## Searching crystals that contain strontium for a given mean nearest-neighbour distance

We have 14 crystals that contain strontium, and we want the one whose mean nearest-neighbour distance comes to 2.26 Å, give or take 0.05 Å. Each candidate gets its own PBE calculation in VASP 6.6.1. For every candidate we already know the mean atomic mass, listed below.

\begin{tabular}{lr}
\hline
candidate & mean atomic mass (u) \\
\hline
Sr2VCrO6 (P4/mmm) & 37.42 \\
Sr2RuSnO6 (P4/mmm) & 49.10 \\
SrLuGaO4 (I4mm) & 56.62 \\
Sr3CaPtO6 (R-3c) & 54.00 \\
Sr3CdFe2O6 (C2/m) & 48.58 \\
Sr2TiSnO6 (Fm-3m) & 43.78 \\
SrHfAl2O6 (Imm2) & 41.61 \\
BaSrMg2 (Cm) & 68.39 \\
Sr3CaF8 (Pm-3m) & 37.91 \\
SrFeNO2 (P4/mmm) & 37.89 \\
Ba3SrS4 (Pm-3m) & 78.48 \\
SrMoO4 (I4\_1/a) & 41.26 \\
SrCu2Sb2 (P-4m2) & 91.65 \\
Sr2ZrHfO6 (P4/m) & 54.09 \\
\hline
\end{tabular}

To choose the next candidate, we lean on earlier results for crystals that contain strontium, which show that those with a higher mean atomic mass mostly have a larger mean nearest-neighbour distance. The first candidate is SrMoO4, which gives 1.93 Å. With the value below the target, Sr3CaPtO6 is tried next for its higher mean atomic mass of 54.00 u. The result is 2.23 Å. The answer is Sr3CaPtO6, with 2.23 Å, found after two runs.